# Screening cadmium-doped crystals for a given substitution energy

Which of 12 cadmium-doped crystals has a substitution energy of 0.921 eV, within 0.100 eV? We answer this by calculating the substitution energy of one candidate after another with MACE-MPA-0+D3(BJ) in MACE 0.3.16.

Earlier calculations provide the distance to the site's neighbours of each candidate, listed as follows.

\begin{tabular}{lrrr}
\hline
candidate & crystal structure & defect & mean distance to neighbours (Å) \\
\hline
GaIn2Se3 & P1 & Cd-doped, cell of 36 atoms & 2.697 \\
ScAlGaN3 & P3m1 & Cd-doped, cell of 36 atoms & 2.224 \\
AlGaInN3 & Cm & Cd-doped, cell of 36 atoms & 2.183 \\
YSc3Al2N6 & C2 & Cd-doped, cell of 36 atoms & 2.359 \\
AlGa3As2P2 & Cm & Cd-doped, cell of 32 atoms & 2.549 \\
Al2Ga3As5 & R3m & Cd-doped, cell of 30 atoms & 2.603 \\
Ga3Te2Se & C2/m & Cd-doped, cell of 36 atoms & 2.719 \\
MgZn3Se2S2 & P3m1 & Cd-doped, cell of 32 atoms & 2.592 \\
In3AgP2Se2 & P-4m2 & Cd-doped, cell of 32 atoms & 2.567 \\
Al4Se3S & P3m1 & Cd-doped, +3\% biaxial strain in the (0001) plane, cell of 32 atoms & 2.635 \\
InSb & zinc blende & Cd-doped, cell of 32 atoms & 2.810 \\
InAlN2 & P3m1 & Cd-doped, cell of 36 atoms & 2.252 \\
\hline
\end{tabular}

Earlier results for cadmium-doped crystals show that those with a larger distance to the site's neighbours mostly have a lower substitution energy. This guides the choice of candidates.

Cd-doped InSb is calculated first and gives a substitution energy of 0.169 eV. Since the result falls short of the target, the next candidate has a smaller distance to the site's neighbours. This is Cd-doped GaIn2Se3 (2.697 Å), which gives 0.702 eV. Drawing a straight line through the last two points gives a distance to the site's neighbours of about 2.651 Å for the target. Cd-doped Al4Se3S, with 2.635 Å, is the nearest of those left and gives 0.927 eV. This crystal is therefore the one sought, found after three runs.